Question: what biaxial strain in the (10-10) plane gives ScB2 (P6/mmm) a Fermi velocity of 5.87 ×10⁵ m/s, within 0.01 ×10⁵ m/s? The runs below use PBE as implemented in Quantum ESPRESSO 7.5. The settings I can compute are limited to -1.6, -0.8, 0, +0.8 and +1.6 %.

At 0 %, the result is 5.96 ×10⁵ m/s. This is too high. A single run does not tell me the direction, so I add a run at −0.8 % and get 5.99 ×10⁵ m/s. A linear estimate from the two latest runs gives about +2.40 %. The closest setting I can use is +1.6 %. It gives 5.87 ×10⁵ m/s. It matches the target of 5.87 ×10⁵ m/s within the tolerance. Search complete.